## The strain along [0001] under uniaxial stress that gives InCuO2 (R-3m) a chosen minimum direct gap

This entry records a search for the strain along [0001] under uniaxial stress at which InCuO2 (R-3m) attains a minimum direct gap of 2.546 eV to within 0.010 eV, using HSE06 in VASP 6.6.1. Atomic positions and cells were taken from a prior relaxation with PBE. For this question the available runs cover -3, -2, -1 and 0 % only.

The search begins at 0 %, where the result is 2.416 eV. The opening run sat at the end of the available range and fell short of the target. Only one direction is left to try, so −1 % follows, with a result of 2.468 eV.

The direction is right but the distance too short. At −2 %, further along, the value comes out at 2.520 eV. Since the target has not yet been reached, the search continues in the same direction to −3 %, where the result is 2.570 eV. The search ends without a setting inside the tolerance. The target of 2.546 eV lies between the results for −3 % and −2 %, which are neighbours among the available settings, but both miss it. The closest is −3 %, with 2.570 eV. Interpolating linearly between them places the target at roughly −2.5 %.